Calculations with LDA in CP2K 2026.2 tell us at which biaxial strain in its plane the density of states near the Fermi level of SnTeSe (single layer) equals 0.37 states/eV per atom within 0.01 states/eV per atom. Only the settings 0, +1.2, +2.4 and +3.6 % are available for a run, and the search stays within them.

The first run, at 0 %, gives 0.39 states/eV per atom. The search starts at the end of the available range, but the value there is too high. As a result, every remaining candidate lies on one side, and +1.2 % comes next. It yields 0.37 states/eV per atom. This meets the target of 0.37 states/eV per atom within the tolerance, after two runs in total.